At what pressure does the lattice parameter a of Y (hcp) come to 3.4684 Å, within 0.0080 Å? The runs below, done with PBEsol in GPAW 26.7.0, answer this. I should say that runs are possible at 0, 1.5, 3, 4.5 and 6 GPa and at nothing in between.

Starting at 0 GPa, the result was 3.5939 Å. The value so far is too high. Since pressure usually shortens the lattice parameters, the next setting belongs on the side that corrects this, so I tried 1.5 GPa, which gives 3.5499 Å. Drawing a straight line through the last two results puts the target at roughly 4.3 GPa. The closest setting I could use was 4.5 GPa, and it gave 3.4722 Å. That meets the target within the tolerance, so there was no need to go further. In all, the search used three runs.

The runs described so far are listed below in the order they were made.

| pressure (GPa) | a (Å) |
|---|---|
| 0 | 3.5939 |
| 1.5 | 3.5499 |
| 4.5 | 3.4722 |